The task: among 9 crystals that contain aluminium, find one whose formation energy is −2.955 eV/atom, within 0.100 eV/atom. We run SevenNet-l3i5+D3(BJ) in SevenNet for one crystal at a time.

The mean atomic mass is already known for every candidate. Here it is:

| candidate | structure | mean atomic mass (u) |
|---|---|---|
| BaAl2PbO6 | R32 | 49.45 |
| Sc5AlN6 | P2/m | 27.98 |
| AlGaCu2O4 | P-3m1 | 35.97 |
| Al2SeS | P-6m2 | 41.25 |
| ScAlO3 | R3c | 23.99 |
| AlB3As4 | P-6m2 | 44.89 |
| SrZrAl2O6 | R32 | 32.88 |
| YAlO3 | R-3c | 32.78 |
| Al4GaAs2P3 | P1 | 42.04 |

Among crystals that contain aluminium, a higher mean atomic mass mostly goes with a higher formation energy, according to earlier results. That helps us pick the next candidate.

We begin with Al2SeS and get −0.784 eV/atom. That is too high. So next we pick a crystal with a lower mean atomic mass: Sc5AlN6, at 27.98 u. It gives −1.942 eV/atom. The result is too high. We move to a lower mean atomic mass and take ScAlO3 (23.99 u). It gives −3.327 eV/atom. After three runs, the search stops here without a match. The results so far, read together with the rule that guided the search, put the wanted mean atomic mass between 23.99 u and 27.98 u. None of the untried candidates falls in that range. The closest result was for ScAlO3, at −3.327 eV/atom.